This search looks for the biaxial strain in the (010) plane that brings the volume per atom of Zn5CdO6 (Cm) to 12.66 Å³ within 0.03 Å³. All runs use PBE in GPAW 26.7.0. Only the settings -4.5, -3, -1.5 and 0 % were available for the runs.

The first run, at 0 %, gives 13.01 Å³.

It is known that stretching a crystal usually gives it more volume. With the current value too high, this points to -1.5 %, and the result there is 12.84 Å³.

The last two runs, joined by a straight line, point to about -3.1 %. The run is made at -3 %, the nearest available setting, with a result of 12.67 Å³.

That result lies close enough to 12.66 Å³, so no further run is needed.

For reference, each run described above appears in the following table, in order of execution.

| strain (%) | volume per atom (Å³) |
|---|---|
| 0 | 13.01 |
| -1.5 | 12.84 |
| -3 | 12.67 |